The biaxial strain in the (0001) plane is varied until the density of MgCd2Te2Se (P3m1), calculated with PBE in GPAW, lies within 0.01 g/cm³ of 4.82 g/cm³. Calculations are available only at -1, 0, +1 and +2 %.

The first result, at +2 %, is 4.77 g/cm³. So far the result is too low, and stretching a crystal usually lowers its density. The search therefore continues with +1 %, giving 4.82 g/cm³. That lies close enough to the target of 4.82 g/cm³, and the search stops here.